## Finding the biaxial strain in the (11-20) plane that gives Zn2CdTeS2 (P3m1) a chosen in-plane stress

For Zn2CdTeS2 (P3m1), the in-plane stress depends on the biaxial strain in the (11-20) plane. The search seeks an in-plane stress of 0.903 GPa, within 0.100 GPa. The calculations use VASP with PBEsol. Runs can be made at -1, -0.5, +0.5 and +1 % only.

The first run is made at -0.5 %. The result is -0.517 GPa. The last result was too low. In general, more stretching needs more tensile stress. This led to +0.5 % as the next setting, with a result of 0.457 GPa.

A straight line through the last two runs reaches the target at about +0.96 %. The nearest available setting is +1 %. It gives 0.946 GPa. This is close enough to the target. The search took three runs in all.

All runs are given in the following table. They appear in the order in which they were made.

| strain (%) | in-plane stress (GPa) |
|---|---|
| -0.5 | -0.517 |
| 0.5 | 0.457 |
| 1 | 0.946 |